Runs with revPBE in VASP 6.6.1 were used to locate the volume per atom at which the pressure of Se (fcc) equals 11 GPa to within 1 GPa. The set of possible settings is fixed: 18.353, 19.189, 20.023, 20.857, 21.691, 22.527 and 23.36 Å³.

At 23.36 Å³, the first calculation gives -6 GPa. So far the value is too low. The next setting follows from the fact that a smaller volume means a higher pressure, which points to 21.691 Å³. Its result is -2 GPa. The last step helped but did not go far enough. At 20.023 Å³, further in the same direction, the result is 3 GPa. A straight line through the last two runs reaches the target at about 17.35 Å³. The nearest available setting is 18.353 Å³, which gives 11 GPa. This is within tolerance: 11 GPa at 18.353 Å³, against a target of 11 GPa, reached in four runs.